# Screening films with (010) faces that contain oxygen for a target value of minimum direct gap

Among 11 films with (010) faces that contain oxygen, we look for one whose minimum direct gap comes to 0.870 eV within 0.100 eV, calculating the minimum direct gap with PBE in CP2K 2026.2 for one candidate after another. Earlier calculations provide the mean nearest-neighbour distance for every candidate, as collected below.

| candidate | crystal structure | film | mean nearest-neighbour distance (Å) |
|---|---|---|---|
| YTaO4(010) | P2_1/c | 4.9 Å | 1.93 |
| HfO2(010) | P2_1/c | 10.3 Å | 2.02 |
| SiGeO4(010) | P2_12_12 | 4.7 Å | 1.66 |
| TiSiO4(010) | Pmn2_1 | 9.0 Å | 1.80 |
| ZrHfSe2O2(010) | – | 7 Å, Se at the surface | 2.24 |
| RbO(010) | Immm | 11.9 Å | 2.17 |
| ZrHfO4(010) | Cmmm | 13.8 Å | 2.02 |
| CaTi2O5(010) | Pmmn | 17.6 Å | 1.89 |
| TaNO(010) | P2_1/c | 10.1 Å | 1.98 |
| ZrHfTi2O8(010) | Imm2 | 10.1 Å | 1.92 |
| TiO2(010) | Pbca | 4.6 Å | 1.83 |

Earlier results for films with (010) faces that contain oxygen show that those with a larger mean nearest-neighbour distance mostly have a smaller minimum direct gap. This guides the choice among the candidates.

1. Taking TiSiO4(010) as the first candidate, we obtain a minimum direct gap of 3.039 eV.
2. This is too high, so a crystal with a larger mean nearest-neighbour distance comes next: HfO2(010), whose mean nearest-neighbour distance is 2.02 Å. It gives 1.945 eV.
3. Joining the last two results by a straight line suggests a mean nearest-neighbour distance of about 2.24 Å for the target. Among the crystals not yet calculated, ZrHfSe2O2(010), with 2.24 Å, lies nearest, and its result is 0.303 eV.
4. Taking the last two results as lying on a straight line, one expects the target near a mean nearest-neighbour distance of 2.16 Å. We therefore calculate RbO(010), whose mean nearest-neighbour distance of 2.17 Å is the closest left, and obtain 0.905 eV.

That agrees with 0.870 eV within the tolerance, so this crystal is the one we were looking for.